The aim was to find the thickness of a film with (11-20) faces at which the mean nearest-neighbour distance of CoCu (WC type) reached 2.3224 Å, within 0.0009 Å. Calculations with LDA in SIESTA were used. Runs were possible only at 4.9, 6.1, 7.4 and 8.6 Å.

At 7.4 Å, the first run gave 2.3311 Å. Too high, but one point did not fix the direction. A second run at 8.6 Å gave 2.3411 Å. The value went the wrong way. The run at 6.1 Å, on the other side, gave 2.3308 Å. Since the last step had not gone far enough, the search continued to 4.9 Å, which gave 2.3230 Å. This was within the tolerance, and the search for 2.3224 Å ended after four runs.